Search over biaxial strain in the (001) plane for a target density in ThSbTe (P4/nmm)

This report covers a search for the biaxial strain in the (001) plane that gives ThSbTe (P4/nmm) a density of 8.74 g/cm³ within 0.01 g/cm³, based on MACE-MPA-0 calculations in MACE. Calculations are restricted to the settings 0, +0.5, +1 and +1.5 %.

The first run, at 0 %, gives 8.89 g/cm³.

The result so far is too high, and stretching a crystal usually lowers its density. On that basis the search continues with +0.5 %, which returns 8.84 g/cm³.

The last two runs, joined by a straight line, point to roughly +1.50 %. Run at +1.5 %: 8.74 g/cm³.

That meets the target of 8.74 g/cm³ within the set tolerance, so no further runs are needed.

The following table records each of the runs above in the sequence in which they were made.

| strain (%) | density (g/cm³) |
|---|---|
| 0 | 8.89 |
| 0.5 | 8.84 |
| 1.5 | 8.74 |